We search 11 crystals that contain tungsten for a formation energy of −0.5939 eV/atom, allowing a tolerance of 0.0200 eV/atom. Each candidate is treated individually with UPET 0.3.1 at the PET-MAD-S 1.6 level.

The mean atomic mass of each candidate, already known, is listed below.

```
candidate,structure,mean atomic mass (u)
TaW,CsCl type,182
ZrTi2WGe4,I-4m2,83
LuWAs3,R-3c,117
NbAl2WN4,P3m1,48
ZrNb3WC5,R3m,61
ScHfVW2Mo,Cm,123
WMo3N4,P2/m,66
WMoN2,Cm,77
Ti3Cu2W,P4/mmm,76
TiWGe2,Pmm2,94
TiRuWC,P-6m2,86
```

The choice of the next candidate is informed by earlier results for crystals that contain tungsten, in which the formation energy tends to be higher where the mean atomic mass is higher. The first candidate is TaW, with a calculated formation energy of −0.0819 eV/atom. With the result too high, LuWAs3 is selected for its lower mean atomic mass (117 u). Its calculated value is −0.3004 eV/atom. The value lies above the target. The next candidate, WMoN2, has a lower mean atomic mass of 77 u and gives −0.4467 eV/atom. The result being too high, the search proceeds to ZrNb3WC5, whose mean atomic mass of 61 u is lower. It returns −0.5968 eV/atom. Accordingly, this is the crystal in question, and the search ends here.